Screening films with (010) faces for a given density of states near the Fermi level

Here 11 films with (010) faces are screened for a density of states near the Fermi level of 0.82 states/eV per atom, within 0.02 states/eV per atom. The density of states near the Fermi level of each candidate is computed separately with PBE in VASP 6.6.1.

Earlier calculations give the mean nearest-neighbour distance of every candidate. These values are collected in the table below.

\begin{tabular}{lrrr}
\hline
candidate & crystal structure & film & mean nearest-neighbour distance (Å) \\
\hline
Al2CoCu(010) & Pmc2\_1 & 15.3 Å & 2.46 \\
TaW(010) & Cmmm & 9.2 Å & 2.75 \\
TaNbAsP(010) & Imm2 & 6.9 Å & 2.52 \\
Ni2SiGe(010) & P2\_1/m & 6.8 Å & 2.28 \\
NiSi(010) & Pnma & 5.1 Å & 2.27 \\
TiSi2(010) & – & 10 Å, Si at the surface & 2.52 \\
TiTaMo2(010) & – & 9 Å, Ti at the surface & 2.72 \\
MnRuP2(010) & Pmc2\_1 & 6.1 Å & 2.24 \\
TaWN2(010) & Pmc2\_1 & 5.8 Å & 2.12 \\
Hf2CN(010) & Pmmn & 4.6 Å & 2.20 \\
Ba4Al2BiSb(010) & – & 10 Å, Bi at the surface & 3.17 \\
\hline
\end{tabular}

Among films with (010) faces, a larger mean nearest-neighbour distance mostly goes with a higher density of states near the Fermi level, as earlier results show. The search uses this to choose the next candidate.

The search starts with Ni2SiGe(010), which gives 0.44 states/eV per atom. A result that is too low calls for a larger mean nearest-neighbour distance. The candidate TaW(010) has 2.75 Å. It yields 0.83 states/eV per atom. The result meets the target of 0.82 states/eV per atom within the tolerance. This crystal is the one sought, and the search ends after two runs.